For TiSiC2 (P3m1), the aim is to find the strain along [1-100] under uniaxial stress at which the band gap comes to 1.067 eV, within 0.008 eV, using r2SCAN calculations in VASP 6.6.1. Structural relaxation had already been done with PBE, and the calculations use those structures. Within this work, runs are possible at -2.4, -1.6, -0.8 and 0 % and at no other settings.

Starting at 0 %, the calculation gives 1.172 eV.

A value that is too high at an end of the range leaves just one direction to go. So the search moves to −1.6 %. This run gives 1.087 eV.

Although the last step moved toward the target, it fell short, and −2.4 % is tried next, giving 1.048 eV.

Between the neighbouring settings −2.4 % and −1.6 %, the results bracket the target of 1.067 eV without either falling inside the tolerance. The search therefore finds no suitable setting. Closest is −2.4 %, which gives 1.048 eV, and a straight line between the two results meets the target at about −2.01 %.